This study identifies, by calculation, the strain along [0001] under uniaxial stress required for the transverse strain of GaAlN2 (P3m1) to equal −0.35 % within 0.04 %. All runs use MACE-MPA-0+D3(BJ) as implemented in MACE. The settings considered here are limited to -2.4, -1.2, +1.2 and +2.4 %.

At −2.4 %, the first run returns 0.44 %. The result to date is too high. It is established that a crystal that is stretched in one direction usually shrinks across it, so the search continues with +1.2 %, for which a value of −0.19 % is obtained.

From a linear estimate through the last two points, the target should lie at roughly +2.1 %. At +2.4 %, the closest available setting, we obtain −0.36 %. As this matches −0.35 % within the tolerance, the procedure is complete after three runs.